## Picking one of the crystals that contain molybdenum by its maximum zone-centre phonon frequency without LO shift

Which of 14 crystals that contain molybdenum has a maximum zone-centre phonon frequency without LO shift of 299.29 cm⁻¹, within 20.00 cm⁻¹? We calculate the maximum zone-centre phonon frequency without LO shift with PET-MAD-S 1.6 in UPET 0.3.1, one candidate at a time. The table below gives the volume per atom for each candidate, taken from earlier calculations.

| candidate | structure | volume per atom (Å³) |
|---|---|---|
| HfW2MoN4 | P3m1 | 10.443 |
| RuMoN2 | R-3m | 9.833 |
| HfMoSiC | R3m | 14.088 |
| MoTeSe6 | P4/mmm | 34.274 |
| HfMo3N4 | P-6m2 | 10.339 |
| Hf2Ti3Mo3N8 | Pm | 10.365 |
| Ti4V3MoN4 | Pmm2 | 11.726 |
| NbRuMoC | P-6m2 | 13.267 |
| Ta2CdMo | Heusler | 17.619 |
| ReMoO6 | P4mm | 13.464 |
| TiMoC | P31m | 12.649 |
| TaWMo2As4 | Pmm2 | 16.479 |
| ScHfW2Mo2 | Imm2 | 18.204 |
| HfMoCN | R3m | 11.079 |

Earlier results show that, for crystals that contain molybdenum, the maximum zone-centre phonon frequency without LO shift is mostly lower where the volume per atom is larger. This is the rule we use to pick candidates. Our first calculation is for HfMoCN, with a result of 647.99 cm⁻¹. That is too high, so next we take a crystal with a larger volume per atom: ScHfW2Mo2, whose volume per atom is 18.204 Å³. It gives 306.15 cm⁻¹. This is the crystal that meets the target, found after two runs.